Which of 12 films with (010) faces reaches a minimum direct gap of 2.6 eV, within 0.1 eV? Each candidate is calculated in turn with r2SCAN in VASP.

The table below lists the mean nearest-neighbour distance of every candidate, taken from earlier calculations.

| candidate | crystal structure | film | mean nearest-neighbour distance (Å) |
|---|---|---|---|
| CdP2(010) | Pna2_1 | 5.5 Å | 2.3213 |
| CuAgS(010) | Pnma | 7.9 Å | 2.2679 |
| CaF2(010) | Pmc2_1 | 16.7 Å | 2.2525 |
| ZrGeO4(010) | Cmmm | 13.4 Å | 1.9245 |
| BiSeI(010) | Pnma | 6.3 Å | 2.7827 |
| TiSiO4(010) | Pmc2_1 | 15.3 Å | 1.6527 |
| HfTiS4(010) | Pc | 18.6 Å | 2.4060 |
| ZnSiAsP(010) | Cc | 11.6 Å | 2.2965 |
| Ga3Sb2As(010) | Imm2 | 6.3 Å | 2.5354 |
| Zn2CdHg3Te6(010) | Cm | 20.1 Å | 2.7083 |
| CdSb(010) | Pbca | 8.3 Å | 2.7995 |
| Nb2O5(010) | Pmmn | 12.8 Å | 1.8595 |

Since earlier results for films with (010) faces mostly pair a larger mean nearest-neighbour distance with a smaller minimum direct gap, the search is steered accordingly. Starting with CdP2(010), the result is 1.2 eV. This result is too low, so a crystal with a smaller mean nearest-neighbour distance is taken next: ZrGeO4(010), with a mean nearest-neighbour distance of 1.9245 Å. It gives 1.8 eV. The result is too low, which points to a smaller mean nearest-neighbour distance. The next candidate is therefore TiSiO4(010), with a mean nearest-neighbour distance of 1.6527 Å, and it gives 3.5 eV. The last two results, joined by a straight line, point to a mean nearest-neighbour distance of about 1.7966 Å. Of the remaining crystals, Nb2O5(010), with 1.8595 Å, is closest and gives 2.6 eV. The target of 2.6 eV is met by Nb2O5(010), with 2.6 eV.